## Finding the biaxial strain in the (001) plane for a target strain normal to the plane in PrYAl4 (F-43m)

The task is to find the biaxial strain in the (001) plane that gives PrYAl4 (F-43m) a strain normal to the plane of −0.4 %. The result may differ from the target by 0.1 %. Each run uses PBE in VASP 6.6.1. The available settings are limited to -2, -1, +1 and +2 %.

The search starts at −2 %. The result is 1.0 %.

The current value is too high. From physics, a crystal that is stretched in a plane usually gets thinner across it. The search therefore moves to +1 %. This run gives −0.4 %.

This value is close enough to −0.4 %. The search ends after two runs.